To find which of 9 crystals of space group Pnma has a band gap of 4.463 eV within 0.200 eV, candidates are calculated one at a time with PBEsol in VASP.

The mean atomic mass of each candidate is already known and is listed below:

| candidate | mean atomic mass (u) |
|---|---|
| LaBO3 | 39.5 |
| K2PO3F | 25.2 |
| WPO5 | 42.1 |
| Al2SnO5 | 31.6 |
| WSbO5 | 55.1 |
| CrAs | 63.5 |
| WAsO5 | 48.4 |
| CsKPO3F | 38.6 |
| MgSO4 | 20.1 |

In earlier results for crystals of space group Pnma, mean atomic mass and band gap have mostly moved in opposite directions, a higher mean atomic mass going with a smaller band gap. This helps decide which candidate to try.

The first candidate is Al2SnO5, with a band gap of 2.519 eV. The value falls short of the target. Next is MgSO4, which has a lower mean atomic mass (20.1 u), and it gives 5.693 eV. By a linear estimate from the last two results, the target lies near a mean atomic mass of 24.6 u. The closest remaining candidate is K2PO3F (25.2 u), which gives 4.574 eV. With this result the target is met, and the search among the crystals is complete.